One at a time, 12 films that contain tin are calculated with LDA in VASP 6.6.1 until one gives a surface energy of 0.516 J/m² within 0.050 J/m². Previously calculated values of the mean nearest-neighbour distance for all candidates are collected in the table that follows.

| candidate | crystal structure | film | mean nearest-neighbour distance (Å) |
|---|---|---|---|
| SnSiO4(010) | Cmmm | 9.6 Å | 1.84 |
| HfSnO4(100) | Cmmm | 6.7 Å | 1.99 |
| Pd2GeSn(100) | Pmn2_1 | 7.1 Å | 2.50 |
| SnSeS(110) | I4_1md | 10.6 Å | 2.56 |
| ZnSnO3(001) | C2/m | 17.4 Å | 1.93 |
| TiSnO4(100) | I-4m2 | 3.8 Å | 1.89 |
| SnPbSb2(11-20) | P-6m2 | 10.3 Å | 2.92 |
| LiAuSn2(10-10) | P-3m1 | 3.7 Å | 2.62 |
| LiCu2Sn(10-10) | P6_3/mmc | 7.3 Å | 2.43 |
| AuSn2(111) | fluorite | 7.7 Å | 2.82 |
| Sc2Ni2Sn(100) | P4/mbm | 3.5 Å | 2.44 |
| Sr2TiSnO6(100) | I4/m | 11.1 Å | 2.03 |

Earlier results for films that contain tin indicate that those with a larger mean nearest-neighbour distance mostly have a lower surface energy, which is used to guide the search.

1. For HfSnO4(100), the first candidate, the calculated surface energy is 1.092 J/m².
2. Next is Sc2Ni2Sn(100), whose mean nearest-neighbour distance of 2.44 Å is larger. Its result is 1.733 J/m².
3. The result for Sc2Ni2Sn(100) moved away from the target, against the rule of thumb, so mean nearest-neighbour distance is not the only factor. The search continues. Since the value is too high, SnPbSb2(11-20) is tried next, having a larger mean nearest-neighbour distance of 2.92 Å. It yields 0.400 J/m².
4. A straight line through the last two results puts the target at a mean nearest-neighbour distance of about 2.88 Å. Closest among those left is AuSn2(111) (2.82 Å), which gives 0.515 J/m².

Matching the target of 0.516 J/m², this crystal is the one sought, found after four runs.